A search over biaxial strain in the (110) plane for the wanted Fermi velocity of TiCo2Ir (P4/mmm)

Take TiCo2Ir (P4/mmm). We change its biaxial strain in the (110) plane until the Fermi velocity is 2.99 ×10⁵ m/s, within 0.01 ×10⁵ m/s. The calculations are optB88-vdW, done in VASP. All structures had already been relaxed with r2SCAN. The values here were calculated on those structures. Nothing between the listed points is computed. The available settings are -1, -0.5, 0, +0.5 and +1 %.

First try: 0 %. That gives 3.04 ×10⁵ m/s.

Too high. With only one point, the direction is unclear. A second run at +1 % gives 2.94 ×10⁵ m/s.

Draw a straight line through the last two runs. It hits the target at about +0.50 %. The nearest setting we can use is +0.5 %, and it gives 2.99 ×10⁵ m/s.

That result falls inside the tolerance. The search ends here, with three runs in total.